## Targeting a prescribed mean nearest-neighbour distance of Ni3C (R-3c) via the share of Ni replaced by Fe

Calculations with PBEsol (unnamed code) are used to find the share of Ni replaced by Fe that brings the mean nearest-neighbour distance of Ni3C (R-3c) to 1.8661 Å, within 0.0006 Å. Calculations are available only at the following settings: 0, 33.3, 66.7, 83.3 and 100 %.

The search starts at 0 %, giving 1.8611 Å.

An extreme setting was tried first. Its result was too low, which leaves only the settings on one side of it. Of these, 33.3 % is run next and gives 1.8648 Å.

The step went the right way but fell short. A run further on, at 66.7 %, yields 1.8676 Å.

The search ends without a match. Adjacent settings 33.3 % and 66.7 % bracket the target of 1.8661 Å, yet both results fall outside the tolerance. The nearest result is 1.8648 Å, from 33.3 %, and a straight line between the two reaches the target near 49 %.